Goal: find the pressure at which the density of Ta4NbC5 (I4/mmm) reaches 13.140 g/cm³, within 0.020 g/cm³. Calculations with PBE in Quantum ESPRESSO are used to answer this. Runs can be done at 0, 2, 4 and 8 GPa only.

At 0 GPa, the first calculation returns 12.983 g/cm³. With the value too low and the fact that pressure raises the density, 2 GPa is the next setting to run. It yields 13.065 g/cm³. From the last two runs, a linear estimate gives roughly 3.8 GPa. The closest setting that can be run is 4 GPa, and it yields 13.144 g/cm³. This meets the tolerance. Search finished.